## How the mean nearest-neighbour distance of HgRuP2 (R3m) depends on pressure: status of the search

The aim of this search is the pressure that brings the mean nearest-neighbour distance of HgRuP2 (R3m) to 2.308 Å within 0.002 Å. All runs use LAK in VASP. For this question I am limited to the settings 0, 1.5, 3 and 6 GPa, and I cannot place runs between them.

I started at 0 GPa, which gives 2.327 Å. The value so far was too high. Since pressure usually brings the atoms closer together, I moved to 3 GPa, on the side this points to, and obtained 2.307 Å. That is close enough to the target of 2.308 Å, and the search ends here. The runs, interpolated, give about 2.85 GPa as the setting for exactly 2.308 Å.